# Choice of pressure for a target minimum direct gap in CuBiI2Br2 (P2/m)

The pressure at which the minimum direct gap of CuBiI2Br2 (P2/m) equals 0.407 eV, to within 0.010 eV, is found by calculations in GPAW 26.7.0 with PBE+D3(BJ). Runs can be carried out at 0, 1.5, 3, 4.5 and 6 GPa and at no other setting.

At 4.5 GPa, the first run yields 0.522 eV. The value lies above the target. With only one run, the direction is unknown, so 1.5 GPa is tried next. It yields 0.400 eV. The deviation from the target 0.407 eV is within the tolerance. The search ends here. The interpolated setting for exactly 0.407 eV is about 1.67 GPa.